**Finding the biaxial strain in the (0001) plane at which TiFe2BiO6 (R3) reaches a set density**

Using PBEsol in VASP, I search for the biaxial strain in the (0001) plane that gives TiFe2BiO6 (R3) a density of 6.80 g/cm³, with a tolerance of 0.01 g/cm³. Calculations can be run at -2, -1, 0, +1 and +2 %, but not at values in between or beyond these.

The run at 0 % comes first and gives 6.85 g/cm³. So far the result has been too high. Stretching a crystal usually lowers its density, which is why I chose +1 % for the next run. The result was 6.80 g/cm³. The value is within the tolerance, which completes the search in two runs.